Search over share of In replaced by Sc for a given effective electron mass of In2O3 (Pbcn)

At which share of In replaced by Sc does the effective electron mass of In2O3 (Pbcn) come to 0.348 mₑ, within 0.050 mₑ? Calculations with PBE in VASP are used to answer this. The available settings are limited to 0, 25, 50, 75 and 100 %.

At 75 %, the first calculation gives 0.576 mₑ. A second run at 25 % is needed to establish the direction, since the first value is too high. It gives 0.249 mₑ.

The last two runs define a straight line that meets the target at about 40 %. Running at the nearest available setting, 50 %, gives 0.371 mₑ. With this result the target of 0.348 mₑ is met within the tolerance, after three runs in total.